Search over biaxial strain in its plane for In2Te3 (single layer): the film height should come to 6.80 Å within 0.01 Å. Calculations: LDA, the unnamed code. The available settings are 0, +0.75, +1.5 and +2.25 %, and no runs can be made at other values.

The first run, at +0.75 %, gives 6.90 Å. Above target. To find the direction, a second run at 0 %: 6.95 Å. From a linear estimate, the target lies at about +2.25 %. Running the nearest setting, +2.25 %: 6.80 Å. This meets the target within the tolerance, and no further runs are needed.